### Finding the share of Sb replaced by S at which GaIn3Sb4 (Cm) attains a chosen lattice parameter c

I sought the share of Sb replaced by S at which the lattice parameter c of GaIn3Sb4 (Cm) reaches 7.77 Å within 0.03 Å, using PET-MAD-S 1.6 calculations in UPET. Calculations can be carried out only at the following settings: 0, 6.25, 12.5 and 25 %.

The initial calculation at 12.5 % resulted in 7.84 Å.

The result is too high, but one point cannot show the direction of change, so I added a run at 25 %. This gave 7.71 Å.

No available setting reached the target. The neighbouring settings 12.5 % and 25 % gave results on either side of 7.77 Å, but neither fell within the tolerance. The closer of the two was 25 %, with 7.71 Å, and a linear interpolation between them places the target at about 19.2 %.